## Candidates from crystals of four elements with a required effective hole mass

This search goes through 14 crystals of four elements to find one with an effective hole mass of 0.78 mₑ within 0.05 mₑ. The calculations use r2SCAN in VASP, one crystal at a time.

The following table lists the minimum direct gap of each candidate, taken from earlier calculations.

| candidate | structure | minimum direct gap (eV) |
|---|---|---|
| Ge2Bi2Te3S2 | Cm | 0.809 |
| TiSn2Pb3O9 | Pm | 2.634 |
| YSc4InN6 | Cm | 0.974 |
| Sc3Al2InN6 | Amm2 | 1.817 |
| YAl2BiO6 | P-3m1 | 2.868 |
| LuSc2AlN4 | I-4m2 | 0.647 |
| AlGaIn3N5 | R3m | 0.593 |
| YAl2In2N5 | I-4m2 | 1.389 |
| AlGaIn6S8 | Amm2 | 1.124 |
| Al2GaPN2 | Cm | 0.489 |
| YSc4In3N8 | Pm | 1.410 |
| Al2GaBAs4 | Cm | 0.543 |
| AlGaTeS2 | Imm2 | 2.509 |
| Sc4AlIn2N7 | I4mm | 0.618 |

The choice of candidates is guided by earlier results for crystals of four elements, in which a larger minimum direct gap mostly came with a larger effective hole mass.

Starting with AlGaIn3N5, we obtain an effective hole mass of 0.25 mₑ.

To bring the value up, we go to a larger minimum direct gap. The candidate YAl2In2N5, at 1.389 eV, gives 0.77 mₑ.

Since this is within the tolerance of the target, no further crystals need to be examined.